## Target lattice parameter c for WSnO5 (Cm): search over the pressure

We search for the pressure that brings the lattice parameter c of WSnO5 (Cm) to 7.0489 Å ± 0.0050 Å. All runs use r2SCAN in the unnamed plane-wave code. Calculations can be done at 0, 2.5, 5 and 10 GPa only.

The search begins at 0 GPa, which gives 7.1374 Å. The last result is too high, and pressure usually shortens the lattice parameters. The next setting is 2.5 GPa. It yields 7.1060 Å.

Drawing a straight line through the last two results gives about 7.0 GPa. At 5 GPa, the nearest setting, the result is 7.0899 Å. From a straight line through the last two points, the target lies at about 11.4 GPa. The run at 10 GPa gives 7.0469 Å. This value is within the tolerance of the target. The search took four runs in total.